Finding the strain along [0001] under uniaxial stress that gives YSc2N3 (P-3m1) the wanted transverse strain

The question was which strain along [0001] under uniaxial stress brings the transverse strain of YSc2N3 (P-3m1) to -0.194 %, give or take 0.040 %. I answered it with r2SCAN runs in the unnamed code. The calculations can only be done at -2, -1, +1 and +2 %, so those are the values to pick from.

I started at -1 %. That gave 0.190 %.

So far the value is too high. Since a crystal that is stretched in one direction usually shrinks across it, the next setting should be +1 %. It gives -0.177 %.

This lies within the tolerance of the target. The search took two runs.